Determination of the strain along [001] under uniaxial stress required for a target mean nearest-neighbour distance in Ti3Sb (Pm-3n)

The mean nearest-neighbour distance of Ti3Sb (Pm-3n) was calculated with SevenNet at the SevenNet-0 level for several values of the strain along [001] under uniaxial stress, until a value of 2.672 Å was reached within 0.001 Å. Only the settings -2.4, -1.6, -0.8 and 0 % could be sampled in the calculations.

A first run at 0 % gave 2.689 Å.

The value obtained so far was too high. Since stretching a crystal usually moves its atoms apart, the search moved to −0.8 %, which gave 2.680 Å.

A straight line through the last two runs reaches the target at about −1.51 %. The nearest available setting, −1.6 %, gave 2.672 Å.

The deviation from the target of 2.672 Å is smaller than the tolerance, and the search was stopped at this point.